## A wanted mean nearest-neighbour distance for AlTlAs2 (P4/mmm): finding the right pressure

A value of the pressure is looked for at which the mean nearest-neighbour distance of AlTlAs2 (P4/mmm) lies within 0.002 Å of 2.772 Å. The calculations are done in VASP with PBE+D3(BJ). Runs are restricted to a fixed set of settings, namely 0, 1.5, 3 and 4.5 GPa.

A value of 2.787 Å is found in the first run, which is made at 0 GPa.

So far the result is too high. It is known that pressure usually brings the atoms closer together. Accordingly, 1.5 GPa is tried next, and 2.773 Å is obtained. The required accuracy has been reached, and the search is finished with two runs.